### Screening crystals of space group Fm-3m by Young's modulus

Goal: among 9 crystals of space group Fm-3m, one with a Young's modulus of 50 GPa, within 6 GPa. Candidates run one by one with SevenNet-0 in SevenNet 0.13.0. Volume per atom for each candidate, from earlier calculations:

| candidate | volume per atom (Å³) |
|---|---|
| Mn3W | 12.4 |
| HfNbIr6 | 15.3 |
| Ca6SnO8 | 14.8 |
| Ba2ZrTaO6 | 14.8 |
| Ba2HfTaO6 | 14.5 |
| LaYTi2Se6 | 24.0 |
| Ba2TiTaO6 | 13.7 |
| K2SiF6 | 15.7 |
| Sr2HfPbO6 | 14.9 |

In earlier results for crystals of space group Fm-3m, the Young's modulus is mostly lower when the volume per atom is larger. This is used to pick candidates. First candidate: Ba2HfTaO6, Young's modulus 190 GPa. The result is too high, so LaYTi2Se6 follows, its volume per atom larger at 24.0 Å³. Result 52 GPa. This is the crystal sought, found after two runs.